What we want is the uniaxial strain along z at which MgTe (wurtzite) has a volume per atom of 34.36 Å³, give or take 0.05 Å³. To find it, we run PBEsol calculations in the unnamed code. The runs available to us cover 0, +0.6, +1.2, +1.8, +2.4 and +3 %, and nothing in between.

Starting with 0 %, the result is 33.39 Å³. With the value too low, and given that stretching a crystal usually gives it more volume, the next setting to try is +1.8 %. It gives 33.99 Å³. If the change were linear, the target would be at about +2.91 %. Nearest to that is +3 %, and the run there gives 34.39 Å³. That is within the tolerance, so we stop.